I looked among 12 crystals with the zinc-blende structure for a minimum direct gap of 1.0 eV, within 0.2 eV. The minimum direct gap was calculated for one candidate after another, with r2SCAN+rVV10 in the unnamed code. The table below gives the known mean atomic mass of every candidate.

```
candidate  mean atomic mass (u)
BN                        12.41
BSb                       66.28
ZrC                       51.62
GeC                       42.32
BAs                       42.87
SnC                       65.36
AlN                       20.49
GaP                       50.35
SiC                       20.05
SiGe                      50.36
ScN                       29.48
ZnO                       40.69
```

For crystals with the zinc-blende structure, earlier results indicate that a higher mean atomic mass mostly goes with a smaller value of minimum direct gap, and I chose the candidates with this in mind. A first run for SiC gives 5.0 eV. Too high, so I looked for a higher mean atomic mass and took GaP (50.35 u). The result is 2.4 eV. Since the result is too high, the next candidate has a higher mean atomic mass. I chose SnC (65.36 u), which gives 1.0 eV. So this is the crystal that the search was meant to find, reached after three runs.